Objective: find the pressure at which the band gap of MgZn4O5 (I-4m2) reaches 1.08 eV, within 0.01 eV. Method: PBEsol calculations in VASP. The accessible settings are limited to 0, 2.5, 5 and 7.5 GPa.

At 0 GPa, the first result is 0.99 eV. Result of the first run, made at an extreme setting: too low. This leaves settings on one side only. 5 GPa is run next and gives 1.05 eV. The last two runs, joined by a straight line, give an estimate of about 7.5 GPa. The next run is at 7.5 GPa, the nearest setting available, and gives 1.08 eV. The result meets the target of 1.08 eV within tolerance. The search ends after three runs.